### Tuning the lattice parameter a of GaAlAs2 (R3m) by pressure

The aim is to find the pressure that brings the lattice parameter a of GaAlAs2 (R3m) to 4.014 Å, to within 0.002 Å. Each run is a calculation with GFN1-xTB in tblite. Calculations are available only at 0, 0.5, 1, 1.5 and 2 GPa.

At 0.5 GPa, the first calculation gives 4.005 Å. So far the value is too low. It is known that pressure usually shortens the lattice parameters, and this points to 0 GPa as the next setting. The calculation there gives 4.015 Å. The target is reached within the tolerance, and the search finishes here. To hit exactly 4.014 Å, interpolation between the runs suggests a setting of about 0.050 GPa.